Calculations with MACE-MPA-0, run in MACE 0.3.16, are made one candidate at a time to find which of 11 crystals of space group P-31m reaches a volume per atom of 13.768 Å³, within 0.500 Å³. Already available for all candidates is the mean atomic mass, shown in the table.

| candidate | mean atomic mass (u) |
|---|---|
| Ni2Rh7 | 93.1 |
| MnAs2O6 | 33.4 |
| BaSb2O6 | 53.0 |
| Cr2C | 38.7 |
| Co7Ni2 | 58.9 |
| Zr10AlSnPb6 | 127.8 |
| BaNb2O6 | 46.6 |
| TiCr2Mo3N6 | 43.6 |
| La10Sn6ICl | 125.8 |
| SrAs2O6 | 37.1 |
| CdCu2SnO4 | 52.8 |

Earlier results for crystals of space group P-31m show that those with a higher mean atomic mass mostly have a larger volume per atom. This guides the choice of candidates. The search begins with La10Sn6ICl. Its volume per atom is 32.080 Å³. This is too high, so a crystal with a lower mean atomic mass is tried next: MnAs2O6, whose mean atomic mass is 33.4 u. It gives 11.129 Å³. A linear estimate based on the last two results points to a mean atomic mass of about 45.0 u, and TiCr2Mo3N6, the nearest remaining candidate at 43.6 u, yields 9.447 Å³. The rule of thumb did not hold for TiCr2Mo3N6, whose result lies further from the target. The mean atomic mass alone does not decide the outcome, and the search continues. To bring the value up, the search moves to a higher mean atomic mass. With 58.9 u, Co7Ni2 is chosen, and it gives 10.935 Å³. A linear estimate from the last two results places the target near a mean atomic mass of 88.0 u. The closest remaining candidate is Ni2Rh7 (93.1 u), which yields 13.627 Å³. The result is close enough to 13.768 Å³, so this crystal is the one the search was looking for.